**Crystals of space group R3m that contain phosphorus with a given bulk modulus**

The bulk modulus of 12 crystals of space group R3m that contain phosphorus is calculated one by one with GFN1-xTB in tblite until one comes to 58.6 GPa within 0.5 GPa. Known mean nearest-neighbour distance of the candidates, from earlier calculations:

```
candidate    mean nearest-neighbour distance (Å)
In4As3P                                   2.6099
Ga4SbAsP2                                 2.4701
GaIn4As2P3                                2.5388
In5As3P2                                  2.5971
Al4AsP2N                                  2.2508
Ga5As2P3                                  2.4534
Al6GaP7                                   2.4049
Al4In3As3P4                               2.4313
In5P4N                                    2.4800
AlGa3InP5                                 2.4281
Al4As2PN                                  2.2373
B4AsP3                                    1.9866
```

The candidates are crystals of space group R3m that contain phosphorus. Earlier results for crystals of space group R3m that contain phosphorus indicate that a larger mean nearest-neighbour distance mostly comes with a lower bulk modulus, and this guides which candidate is tried. The first candidate is AlGa3InP5, with a bulk modulus of 70.8 GPa. Too high: the search moves to a larger mean nearest-neighbour distance, choosing In5P4N (2.4800 Å). The result is 65.8 GPa. The last two results, joined by a straight line, point to a mean nearest-neighbour distance of about 2.5547 Å. Of the remaining crystals, GaIn4As2P3 (2.5388 Å) is nearest, with 62.8 GPa. This is too high, so a crystal with a larger mean nearest-neighbour distance is next: In5As3P2, with 2.5971 Å. It gives 58.6 GPa. The value lies within the tolerance, so this crystal is the answer to the search.